## Candidates for a target Young's modulus among crystals that contain zinc

Candidates: 12 crystals that contain zinc. The Young's modulus of each is calculated in turn with r2SCAN in the unnamed code until one reaches 239.3 GPa within 10.0 GPa.

For each candidate, mean nearest-neighbour distance is already available from earlier calculations:

<table>
<tr><th>candidate</th><th>structure</th><th>mean nearest-neighbour distance (Å)</th></tr>
<tr><td>HfZn3AlGa2</td><td>C2/m</td><td>2.749</td></tr>
<tr><td>Zn2SiSnO6</td><td>R3</td><td>1.869</td></tr>
<tr><td>MgZnSi4O10</td><td>Amm2</td><td>1.728</td></tr>
<tr><td>NbZn2</td><td>cubic Laves</td><td>2.643</td></tr>
<tr><td>ZnAl2Se4</td><td>I-4</td><td>2.410</td></tr>
<tr><td>ZnGe2O5</td><td>Cmcm</td><td>1.856</td></tr>
<tr><td>K2ZnCdSb2</td><td>P-6m2</td><td>3.055</td></tr>
<tr><td>Zn2CdSb2P4</td><td>P-42m</td><td>2.580</td></tr>
<tr><td>MgZn2S3</td><td>P3m1</td><td>2.349</td></tr>
<tr><td>Zn3CdTe3Se</td><td>P3m1</td><td>2.626</td></tr>
<tr><td>ZnWN2</td><td>P6_3/mmc</td><td>2.135</td></tr>
<tr><td>Ac2ZnSn</td><td>Heusler</td><td>3.479</td></tr>
</table>

Earlier results for crystals that contain zinc show that a larger mean nearest-neighbour distance mostly goes with a lower Young's modulus. This guides the choice among crystals that contain zinc.

ZnGe2O5 is calculated first. Its Young's modulus is 192.4 GPa. Since the value falls short of the target, MgZnSi4O10 is chosen next for its smaller mean nearest-neighbour distance of 1.728 Å. Result: 237.1 GPa. This crystal meets the target of 239.3 GPa within tolerance. The search ends after two runs.